Here is how I searched 12 crystals that contain gallium for a maximum zone-centre phonon frequency without LO shift of 560 cm⁻¹, to within 20 cm⁻¹. Each candidate was calculated separately with r2SCAN+D4 in the unnamed code.

Earlier calculations give the volume per atom for each candidate, as follows:

<table>
<tr><th>candidate</th><th>structure</th><th>volume per atom (Å³)</th></tr>
<tr><td>Zn2GaPN4</td><td>I-4</td><td>10.5</td></tr>
<tr><td>LiGaSe2</td><td>I-42d</td><td>23.0</td></tr>
<tr><td>Ga2Te5</td><td>I4/m</td><td>31.7</td></tr>
<tr><td>Ga2SiS</td><td>I-42d</td><td>21.3</td></tr>
<tr><td>GaIn2Sb2P</td><td>P3m1</td><td>29.5</td></tr>
<tr><td>MgGaInO4</td><td>Imma</td><td>11.5</td></tr>
<tr><td>GaN</td><td>P6_3/mmc</td><td>11.1</td></tr>
<tr><td>GaInCu2O4</td><td>P-6m2</td><td>12.2</td></tr>
<tr><td>Be2GaCuS4</td><td>I-42m</td><td>16.2</td></tr>
<tr><td>AlGaCu2S4</td><td>I-4</td><td>18.2</td></tr>
<tr><td>GaSe</td><td>R3m</td><td>24.7</td></tr>
<tr><td>Ga2AsP</td><td>P3m1</td><td>21.2</td></tr>
</table>

The choice was guided by earlier results on crystals that contain gallium: those with a larger volume per atom mostly have a lower maximum zone-centre phonon frequency without LO shift. I began with Ga2AsP and found a maximum zone-centre phonon frequency without LO shift of 379 cm⁻¹. As the last result was too low, the search moved to a smaller volume per atom and took Be2GaCuS4 (16.2 Å³), giving 565 cm⁻¹. So this one fits, and I did not need to look further.